Search over biaxial strain in the (100) plane for a target volume per atom in BaSrZrNbO6 (P4mm)

Calculations with PBE in VASP serve to locate the biaxial strain in the (100) plane at which BaSrZrNbO6 (P4mm) reaches a volume per atom of 14.051 Å³, within 0.050 Å³. The available settings were limited to -2.4, -1.2, 0, +1.2 and +2.4 %.

The first run, at 0 %, gives 14.306 Å³. So far the result is too high, and because stretching a crystal usually gives it more volume, the search moves to -1.2 %. There the calculation gives 14.066 Å³. That result lies close enough to 14.051 Å³, so no further run is needed.